For GaN (zinc blende), the band gap depends on the strain along [111] under uniaxial stress. Runs with LDA in GPAW 26.7.0 are used to find where it equals 1.67 eV, within 0.01 eV. Only the settings 0, +0.75, +1.5 and +2.25 % can be computed.

Starting at 0 %, we obtain 1.84 eV. The opening run sat at one end of the range of settings. Its value is too high. This leaves only the settings on one side. The search continues with +1.5 %, which yields 1.73 eV. The last two runs define a straight line. It meets the target at roughly +2.32 %, so the next run is at +2.25 %. The value is 1.67 eV. This value is close enough to the target of 1.67 eV. No further run is needed.